Which of 10 crystals that contain nickel has a minimum optical phonon frequency of 115 cm⁻¹, within 2 cm⁻¹? To answer this, MACE-MPA-0 calculations are run in MACE 0.3.16 on one candidate after another. Earlier calculations give the volume per atom for each candidate, as shown in the following table.

<table>
<tr><th>candidate</th><th>structure</th><th>volume per atom (Å³)</th></tr>
<tr><td>Co7Ni2</td><td>P-31m</td><td>10.935</td></tr>
<tr><td>Al4Ni3Pt</td><td>R3</td><td>13.005</td></tr>
<tr><td>FeCoNi2</td><td>F-43m</td><td>11.330</td></tr>
<tr><td>MnFeNiPd</td><td>Pmmm</td><td>13.162</td></tr>
<tr><td>TiNbNi2Si4</td><td>P2/m</td><td>13.583</td></tr>
<tr><td>AlNi2As</td><td>Pmn2_1</td><td>13.534</td></tr>
<tr><td>Al3NiCuRh</td><td>Amm2</td><td>13.302</td></tr>
<tr><td>NiReGe</td><td>half-Heusler</td><td>14.987</td></tr>
<tr><td>Ti2Ni2SiGe</td><td>Pmn2_1</td><td>13.696</td></tr>
<tr><td>NiPt7</td><td>P2/m</td><td>15.218</td></tr>
</table>

Earlier results suggest a useful rule for crystals that contain nickel: where the volume per atom is larger, the minimum optical phonon frequency is mostly lower. The search followed this rule in choosing candidates.

1. Starting with Al3NiCuRh, the calculated minimum optical phonon frequency is 106 cm⁻¹.
2. This is too low, so a crystal with a smaller volume per atom is tried next: Al4Ni3Pt, whose volume per atom is 13.005 Å³. It gives 115 cm⁻¹.

This crystal is therefore the one that was sought, found after two runs.